A target minimum optical phonon frequency among crystals that contain gallium

Which of these 11 crystals that contain gallium has a minimum optical phonon frequency of 17.7 cm⁻¹, within 4.0 cm⁻¹? We find out by calculating one candidate after another with PET-OMat-S in UPET.

Earlier calculations give the bulk modulus for each candidate, as follows.

```
candidate   structure  bulk modulus (GPa)
GaTlBi2          P3m1                  30
BaGa2Te4         Cccm                  18
Sr2GaAsN4        P4mm                 104
ZnGaInTe4         I-4                  27
AlGa5As3P3       Pmm2                  68
Ga3In4As7         R3m                  51
MnGaCo2       Heusler                 198
Nb8GaNi2Si       P422                 177
YScGaAu         F-43m                  79
AlGa3P3N         Pmm2                  90
Mn6GaGe        P4/mmm                 143
```

In earlier results for crystals that contain gallium, bulk modulus and minimum optical phonon frequency mostly rise together: a higher bulk modulus, a higher minimum optical phonon frequency. That tells us where to look.

Starting with Ga3In4As7, we get a minimum optical phonon frequency of 25.8 cm⁻¹. Too high, so we go to a lower bulk modulus: GaTlBi2 (30 GPa), which gives 18.3 cm⁻¹. This is the crystal that was sought, with a value matching 17.7 cm⁻¹.